Screening of crystals that contain phosphorus for a target mean nearest-neighbour distance

Which of 12 crystals that contain phosphorus has a mean nearest-neighbour distance of 2.651 Å, within 0.009 Å, is examined here with PBE in VASP, the mean nearest-neighbour distance being calculated for one candidate at a time. The mean atomic mass is already known for each candidate and is listed in the following table.

```
candidate    structure  mean atomic mass (u)
CeYZn2Cu2P4         Pm                 61.08
Li3P            P6/mmm                 12.95
Al2SbP           F-43m                 51.67
Ga3In2P5            C2                 59.37
Mg3Cu3P4         P-43m                 38.74
Ga3As2P         P6_3mc                 65.00
In3SbAsP          P3m1                 95.35
FeP2              Pnnm                 39.26
Cr2SbP           P-6m2                 64.18
Sc2ZrRu3P3        Amm2                 64.14
In4SbAsP2        I-42m                 89.74
AlIn3AsP3         Pmmm                 67.41
```

The choice of candidates was guided by earlier results for crystals that contain phosphorus, according to which those with a higher mean atomic mass mostly show a larger mean nearest-neighbour distance. The first candidate is Mg3Cu3P4, for which a mean nearest-neighbour distance of 2.427 Å is obtained. This result is too low, so a crystal with a higher mean atomic mass is taken next: In4SbAsP2, with a mean atomic mass of 89.74 u. It gives 2.644 Å. This crystal is therefore the one that was sought, and the search was concluded after two runs.